Calculations with HSE06 in the unnamed code were run for Ba2LaTaO6 (C2/m) to find the pressure giving a maximum zone-centre phonon frequency without LO shift of 807.60 cm⁻¹, within 3.00 cm⁻¹. Runs could be carried out only at 0, 2.5, 5 and 10 GPa.

Starting at 0 GPa, the calculation returned 793.46 cm⁻¹.

The opening run sat at one end of the range of settings, and its result was too low. That left settings on one side only, and the run at 2.5 GPa that followed gave 808.31 cm⁻¹. With this result inside the tolerance, the search was complete after two runs.